This section describes a search for the biaxial strain in the (001) plane that brings the strain normal to the plane of ScBAs2 (Cm) to 1.10 %, within a tolerance of 0.20 %. All runs used PBE in the unnamed code. Runs could be performed only at -3, -1.5, +1.5 and +3 %.

A first run at +1.5 % gives −0.83 %. At this point the value is too low. It is known that a crystal that is stretched in a plane usually gets thinner across it. Following this, we chose −3 %, which gives 2.45 %. Fitting a straight line to the last two points gives an estimate of about −1.1 %. The next run is at the nearest available setting, −1.5 %, and gives 1.15 %. The value at −1.5 %, 1.15 %, is within the tolerance of the target, so the search stops here after three runs.

Each run mentioned in the text appears in the table below, arranged in the order of calculation.

\begin{tabular}{lr}
\hline
strain (\%) & normal strain (\%) \\
\hline
1.5 & -0.83 \\
-3 & 2.45 \\
-1.5 & 1.15 \\
\hline
\end{tabular}